Calculations with AM05 in Quantum ESPRESSO were made for one candidate after another, to find among 8 crystals that contain zinc one with a volume per atom of 12.276 Å³ within 0.500 Å³.

Each candidate was listed with its mean atomic mass, which was known beforehand.

```
candidate      structure  mean atomic mass (u)
ZnF2              rutile                    34
ZnSiN2              P3m1                    30
ZnPt3         Cu3Au type                   163
ZrZnCu2Se4         I-42m                    75
ZnCdTe2              R3m                   108
LiZnP       half-Heusler                    34
ZnCdGe2O6             R3                    42
ZnAu           CsCl type                   131
```

In earlier results for crystals that contain zinc, those with a higher mean atomic mass had mostly shown a larger volume per atom. The candidates were selected on this basis.

Calculation began with ZnSiN2, whose volume per atom came out at 10.457 Å³. The value lay below the target. ZnCdGe2O6, with a higher mean atomic mass of 42 u, was calculated next and gave 10.746 Å³. A straight line through the last two results put the target at a mean atomic mass of about 106 u. Of the remaining candidates, ZnCdTe2 (108 u) came nearest and gave 31.336 Å³. Since the value was above the target, the search moved to a lower mean atomic mass with ZrZnCu2Se4, at 75 u, which gave 22.548 Å³. The search was stopped at this point. Judged by the results and by the rule behind the search, the crystal sought should have had a mean atomic mass from 42 u to 75 u. None of the untried candidates lay within these bounds. The closest value recorded, 10.746 Å³, belonged to ZnCdGe2O6.